Which of 8 crystals of space group Pm-3m reaches a volume per atom of 9.46 Å³, within 0.70 Å³? Each candidate is calculated in turn with r2SCAN in GPAW 26.7.0. The table gives the known mean atomic mass of each candidate.

\begin{tabular}{lr}
\hline
candidate & mean atomic mass (u) \\
\hline
Ca3AsF3 & 36.02 \\
Li4Br3Cl & 37.87 \\
MgPb3Se4 & 120.22 \\
Ta3WC4 & 96.84 \\
Se & 78.97 \\
Si3Bi5 & 141.14 \\
Ge & 72.63 \\
YC6 & 23.00 \\
\hline
\end{tabular}

Among crystals of space group Pm-3m, a higher mean atomic mass has mostly come with a larger volume per atom in earlier results, which guides the selection.

The first candidate is Li4Br3Cl, with a volume per atom of 19.79 Å³.

Since the result is too high, YC6 is taken next, with its lower mean atomic mass of 23.00 u. It gives 9.39 Å³.

The result meets the target of 9.46 Å³ within the tolerance, so this is the crystal sought.